At what biaxial strain in the (001) plane does the mean nearest-neighbour distance of ScBSe3 (I-4m2) reach 2.3562 Å, to within 0.0040 Å? This question is addressed here by calculations with PET-MAD-S 1.6 in UPET. The set of settings at which calculations were possible is limited to -1.5, 0, +1.5 and +3 %.

The search begins at 0 %, where the value obtained is 2.3282 Å. At this stage the result is too low. It is known that stretching a crystal usually moves its atoms apart, and the search therefore moves to +3 %. This setting gives 2.3793 Å. A straight line through the last two results reaches the target at about +1.6 %. The nearest available setting is +1.5 %, which gives 2.3537 Å. With this result inside the tolerance, the search is complete after three runs.